We searched for the pressure that brought the density of TaAlO4 (P-4m2) to 7.460 g/cm³, to within 0.010 g/cm³, using RPBE calculations in SIESTA 5.4.2. Only a fixed set of settings was available for the simulations: 0, 1.5, 3, 4.5 and 6 GPa.

The initial run was made at 0 GPa and gave 7.344 g/cm³.
The value so far was too low. Since pressure raises the density, the next run used 3 GPa, which gave 7.464 g/cm³.
This settled it: 3 GPa gave 7.464 g/cm³, meeting the target of 7.460 g/cm³ after two runs.